# The band gap of LaSO (Cmce) as a function of the strain along [100] under uniaxial stress

Calculations with the unnamed plane-wave code, using r2SCAN0, are employed to determine the strain along [100] under uniaxial stress at which the band gap of LaSO (Cmce) equals 3.31 eV to within 0.01 eV. The geometries used here are those obtained from an earlier relaxation with PBEsol. Calculations are, however, available only at -1.5, -0.75, 0, +0.75 and +1.5 %, so the answer must be drawn from these settings alone.

A first calculation at 0 % produces 3.39 eV. The result lies above the target, but one run cannot indicate the direction to move. A second run at +1.5 % gives 3.31 eV. This falls within the tolerance, and the search concludes after two runs.